Question: which of 9 films with (010) faces has a minimum direct gap of 1.672 eV, within 0.070 eV? The minimum direct gap is calculated one candidate at a time with PBE in the unnamed code.

From earlier calculations, the mean nearest-neighbour distance of each candidate is known:

| candidate | crystal structure | film | mean nearest-neighbour distance (Å) |
|---|---|---|---|
| TiZnO3(010) | Pna2_1 | 7.6 Å | 1.875 |
| Ag2S(010) | Cmcm | 14.8 Å | 2.425 |
| ZrO2(010) | P2_1/c | 7.9 Å | 2.027 |
| Al6SbAs3P2(010) | Cm | 6.1 Å | 2.401 |
| TaAlN2O(010) | Cc | 9.2 Å | 1.812 |
| Sc2InN3(010) | Immm | 6.9 Å | 2.236 |
| AlGaIn2Sb4(010) | Cm | 6.8 Å | 2.738 |
| SiO2(010) | Pna2_1 | 10.7 Å | 1.601 |
| YScInN3(010) | Imm2 | 9.5 Å | 2.276 |

Among films with (010) faces, a larger mean nearest-neighbour distance has mostly gone with a smaller minimum direct gap in earlier results. The search uses this to pick candidates.

Starting with TiZnO3(010): 2.949 eV.

To bring the value down, Al6SbAs3P2(010) is chosen for its larger mean nearest-neighbour distance (2.401 Å). Result: 1.149 eV.

A straight line through the last two results puts the target at a mean nearest-neighbour distance of about 2.248 Å. Nearest remaining: Sc2InN3(010) (2.236 Å), which gives 1.366 eV.

From the last two results on a straight line, the target lies at about 2.003 Å in mean nearest-neighbour distance. The run on ZrO2(010) (2.027 Å) gives 2.050 eV.

The search ended without a match. Based on the results so far and the search rule, the wanted crystal should have a mean nearest-neighbour distance between 2.027 Å and 2.236 Å, but none of the untried candidates falls in that range. The closest result was that of Sc2InN3(010), at 1.366 eV.